# Search among crystals that contain germanium for a wanted mean nearest-neighbour distance

Question: which of 9 crystals that contain germanium has a mean nearest-neighbour distance of 2.627 Å, within 0.040 Å? The mean nearest-neighbour distance is calculated for one candidate at a time with r2SCAN+rVV10 in VASP.

Candidates with their known mean atomic mass:

| candidate | structure | mean atomic mass (u) |
|---|---|---|
| InGeSbTe4 | Cm | 117.09 |
| In4GeTe7 | P-3m1 | 118.76 |
| ScGe2BiTe4Se | Cm | 109.84 |
| In2Ge2S5 | P-3m1 | 59.47 |
| GeC3 | P-6m2 | 27.17 |
| MgGe3Sn2O6 | Pmm2 | 47.97 |
| GeBiSb3Se7 | P3m1 | 99.97 |
| GeBiSb3S7 | P3m1 | 72.61 |
| Ge2TeSe | Pmc2_1 | 87.96 |

Earlier results for crystals that contain germanium show that a higher mean atomic mass mostly goes with a larger mean nearest-neighbour distance. This guides the choice of the next candidate.

Starting with ScGe2BiTe4Se, the mean nearest-neighbour distance comes out as 2.784 Å. The result is too high. The next candidate is GeBiSb3Se7, with a lower mean atomic mass of 99.97 u. It gives 2.824 Å. The result for GeBiSb3Se7 moved away from the target, against the rule of thumb. The mean atomic mass is not all that counts. A lower mean atomic mass should lower the result. Candidate Ge2TeSe (87.96 u) gives 2.600 Å. With 2.600 Å, Ge2TeSe meets the target. Runs made: three runs.